Which of 11 crystals that contain lead reaches a formation energy of -2.09 eV/atom, within 0.08 eV/atom? To answer this, the formation energy is computed with PBEsol in VASP 6.6.1 for one candidate at a time. The following table gives the mean nearest-neighbour distance of the candidates, taken from calculations made earlier.

```
candidate       structure  mean nearest-neighbour distance (Å)
HgPb2Te2Se           P3m1                               2.8849
SrZr2Nb2Pb2O12       R-3m                               2.1227
SiPbS3                R3c                               2.2167
Zr10ZnCdPb6         P-31m                               2.8871
NbAlPb2O6            Pmm2                               2.0397
Cs2ZnPbBr6         P4/mmm                               2.9005
Ac2ZnPb           Heusler                               3.4519
CsPbI2Br             Pmmm                               3.2795
SnPbTeSe             Pmm2                               2.9913
AlGaPbO4               Cc                               1.8518
CuWPb2O6             I4/m                               2.0767
```

Since, among crystals that contain lead, the formation energy has mostly been higher where the mean nearest-neighbour distance is larger, the workflow takes this into account when choosing the next candidate.

For SiPbS3, the first crystal calculated, the formation energy is -0.44 eV/atom. Since the result lies above the target, a crystal with a smaller mean nearest-neighbour distance is taken next: AlGaPbO4, at 1.8518 Å, which gives -2.13 eV/atom. This crystal is therefore the one the search was looking for, and the search ends after two runs.